Which of 14 crystals that contain gallium has a mean nearest-neighbour distance of 1.9400 Å, to within 0.0400 Å, is determined by calculating one candidate after another with r2SCAN in VASP.

For all candidates, the mean atomic mass is available beforehand. The values are listed below.

| candidate | structure | mean atomic mass (u) |
|---|---|---|
| YGaIn4N6 | Cm | 58.50 |
| AlGaIn2AsP3 | Amm2 | 61.77 |
| AlGa3Cd2S8 | C2 | 51.25 |
| GaSb | wurtzite | 95.74 |
| GaH3 | Fd-3m | 18.19 |
| AlGa4In3As8 | Pm | 78.11 |
| Mg10GaTl | C2 | 43.10 |
| GaIn2N3 | I-4m2 | 56.90 |
| Y2GaInAs4 | P4/mmm | 82.76 |
| GaAuBrN | R3m | 90.15 |
| Ga5SbAs2P2 | R3m | 68.22 |
| Ga3AlN4 | P3m1 | 36.52 |
| GaAuS2 | R-3m | 82.70 |
| GaIn4Sb2As3 | Cm | 99.73 |

The choice of the next candidate was guided by earlier results for crystals that contain gallium, according to which the mean nearest-neighbour distance mostly rises with the mean atomic mass.

1. For GaAuS2, the first candidate, the mean nearest-neighbour distance is calculated to be 2.3289 Å.
2. Since the value is too high, the search moves to a lower mean atomic mass. For GaIn2N3, with 56.90 u, 2.0696 Å is obtained.
3. A straight line through the last two results places the target at a mean atomic mass of about 44.00 u. Of the remaining candidates, Mg10GaTl (43.10 u) comes closest and gives 3.0643 Å.
4. The result for Mg10GaTl moved away from the target, contrary to the rule of thumb, so the mean atomic mass alone does not determine the outcome. The search is continued. With the result above the target, GaH3 is selected next for its lower mean atomic mass of 18.19 u. This yields 1.7327 Å.
5. This result is too low, so a crystal with a higher mean atomic mass is taken next: Ga3AlN4, with a mean atomic mass of 36.52 u. It gives 1.9247 Å.

This crystal is thus the one sought, and no further candidates were calculated. In total, five runs were made.